Here is our question. At which share of Si replaced by Ge does the volume per atom of WSi2 (I4/mmm) reach 13.572 Å³, within 0.090 Å³? We answer it with BEEF-vdW calculations in VASP. Only the following settings can be chosen for a run: 0, 25, 50, 75 and 100 %.

Our starting point is 25 %. There the calculation gives 14.058 Å³. The result is above the target. We do not yet know the direction to move. We try 75 % and get 14.993 Å³. The last step went the wrong way. So we move to the other side, to 0 %. It gives 13.609 Å³. We have hit the target within the tolerance. The search is over.